Screening of crystals of space group P3m1 for a specified maximum zone-centre phonon frequency without LO shift

To find which of 12 crystals of space group P3m1 reaches a maximum zone-centre phonon frequency without LO shift of 559 cm⁻¹ to within 20 cm⁻¹, candidates were calculated in turn using PET-OMat-S as implemented in UPET 0.3.1.

The mean nearest-neighbour distance of each candidate is known from earlier calculations and is listed in the following table.

| candidate | mean nearest-neighbour distance (Å) |
|---|---|
| ZrVN2 | 2.168 |
| Mg2ZnTe2S | 2.607 |
| V4MoAs4C | 2.412 |
| TiPbAsN | 2.330 |
| Hg6TeSeS4 | 2.622 |
| Y4AlInN6 | 2.164 |
| ZnHg2Te2S | 2.680 |
| Si3Sn3C2 | 2.193 |
| VW2CN2 | 2.149 |
| Ge13Sn3 | 2.536 |
| AlGaBAs3 | 2.288 |
| ZnSnPbSe3 | 2.685 |

The choice was guided by earlier results for crystals of space group P3m1, in which a larger mean nearest-neighbour distance usually accompanied a lower maximum zone-centre phonon frequency without LO shift.

The initial candidate, AlGaBAs3, has a calculated maximum zone-centre phonon frequency without LO shift of 611 cm⁻¹. The result lies above the target, and the search moves to a larger mean nearest-neighbour distance. For TiPbAsN (2.330 Å) the calculation yields 576 cm⁻¹. This crystal is therefore the one that was sought, and the search ended there.